This section searches 13 vanadium-doped crystals that contain carbon for a substitution energy of 0.400 eV ± 0.100 eV. Calculations use PBEsol in the unnamed code, one candidate at a time.

Earlier calculations give the following distance to the site's neighbours for each candidate.

| candidate | crystal structure | defect | mean distance to neighbours (Å) |
|---|---|---|---|
| TaNb3C4 | Pmm2 | V-doped, cell of 32 atoms | 2.1900 |
| Ti3AlC2 | P6_3/mmc | V-doped, cell of 48 atoms | 1.9884 |
| Ti3W3C5 | Cm | V-doped, cell of 33 atoms | 2.0742 |
| Ta2Nb2C3 | R3m | V-doped, cell of 28 atoms | 2.0149 |
| TiTaCN | R3m | V-doped, cell of 52 atoms | 2.1420 |
| ZrCr3Al2C2 | P3m1 | V-doped, cell of 32 atoms | 1.9823 |
| Ta2GaC | P6_3/mmc | V-doped, cell of 32 atoms | 2.0648 |
| Zr2W2C3 | R3m | V-doped, cell of 28 atoms | 2.0414 |
| Si5Ge4C | R3m | V-doped, cell of 30 atoms | 2.3898 |
| ZrTa2C3 | P-3m1 | V-doped, cell of 24 atoms | 2.2195 |
| HfTi3CN3 | R3m | V-doped, +4.5% biaxial strain in the (0001) plane, cell of 32 atoms | 2.1765 |
| WSi4C5 | R3m | V-doped, cell of 40 atoms | 1.9562 |
| TaNbC2 | C2/m | V-doped, cell of 32 atoms | 2.1803 |

The choice of the next candidate follows a trend seen in earlier results for vanadium-doped crystals that contain carbon: a larger distance to the site's neighbours mostly comes with a higher substitution energy. Candidate 1: V-doped TaNb3C4, result 0.624 eV. Too high. Next candidate with a smaller distance to the site's neighbours: V-doped HfTi3CN3 (2.1765 Å), result 1.674 eV. With V-doped HfTi3CN3, the search moved away from the target, showing that distance to the site's neighbours is not all that counts. Since the value is above the target, V-doped Ta2Nb2C3 is chosen for its smaller distance to the site's neighbours (2.0149 Å). Result: 0.365 eV. This crystal is the one that was looked for.